The objective is a mean nearest-neighbour distance of 2.0186 Å for HfO2 (P4_2/nmc), to within 0.0020 Å, by adjusting the biaxial strain in the (001) plane. Each run is a PET-OMAD-S calculation in UPET 0.3.1. Only the following settings can be evaluated: -3, -2, -1 and 0 %.

An initial run is made at 0 % and gives 2.0512 Å. At this stage the result is too high. It is known that stretching a crystal usually moves its atoms apart. The search therefore moves to -1 %, where the value is 2.0412 Å.

A linear estimate from the last two runs places the target near -3.3 %. The run is therefore made at -3 %, the closest available setting, and gives 2.0199 Å. The result agrees with the target of 2.0186 Å within the tolerance, so no further runs are needed.